### Crystals that contain iron: crystal with a given formation energy

Target: a formation energy of -1.724 eV/atom within 0.030 eV/atom. Candidates: 11 crystals that contain iron. Calculations: PBEsol, GPAW, one at a time.

The table lists the mean nearest-neighbour distance of each candidate as obtained in earlier calculations.

| candidate | structure | mean nearest-neighbour distance (Å) |
|---|---|---|
| MnFeCoNi | Pmm2 | 2.45 |
| FePdSn2 | P6/mmm | 2.67 |
| Fe3Co4Ni5 | P4/mmm | 2.46 |
| LaFeSb2O6 | R3 | 2.05 |
| LiFe6Si3Ge | R3m | 2.39 |
| BeFeCoSi | F-43m | 2.31 |
| FeCoCuPd | Pmmm | 2.52 |
| BaFe2AsP | I4mm | 2.44 |
| Al2FeCo3 | P-3m1 | 2.43 |
| Fe2Co3Pd3 | P-4m2 | 2.55 |
| GaFeCo2 | Cmmm | 2.43 |

In earlier results for crystals that contain iron, the formation energy is mostly higher where the mean nearest-neighbour distance is larger. This is used to select among the candidates.

First candidate: Fe2Co3Pd3, with a formation energy of 0.011 eV/atom.

Too high, so a crystal with a smaller mean nearest-neighbour distance is next: LaFeSb2O6, with mean nearest-neighbour distance 2.05 Å. It gives -1.709 eV/atom.

The result matches the target -1.724 eV/atom, so this is the crystal looked for. The search stops after two runs.